The task is to find which of 11 crystals that contain mercury has an effective electron mass of 0.33 mₑ, within 0.02 mₑ. For this, the effective electron mass of one candidate after another is calculated with PBEsol, using GPAW.

The minimum direct gap of each candidate is known from earlier calculations and is listed in the following table.

```
candidate	structure	minimum direct gap (eV)
K2HgCl2F2	I4/mmm	3.417
MgZn2HgS4	P3m1	0.994
Zn2HgSe3	Imm2	0.336
Zn3HgTe2Se2	Pmm2	0.306
Zn2CdHgTe4	P3m1	0.329
Cs2HgS2	Pbam	2.275
MgZnHgTe3	Imm2	0.724
HgPb5Te5S	Cm	0.896
Cd7HgTe8	Cm	0.483
ZrHgS3	R-3c	1.033
BeHgS2	P3m1	0.785
```

Earlier results for crystals that contain mercury show that those with a larger minimum direct gap mostly have a larger effective electron mass. This is used to guide the choice of the next candidate.

To begin with, the effective electron mass of Zn3HgTe2Se2 is calculated. It is 0.04 mₑ. This result is too low, so a crystal with a larger minimum direct gap is chosen next: ZrHgS3, whose minimum direct gap is 1.033 eV. It gives 0.34 mₑ. The target, 0.33 mₑ, is met within the tolerance, so the search ends with this crystal after two runs.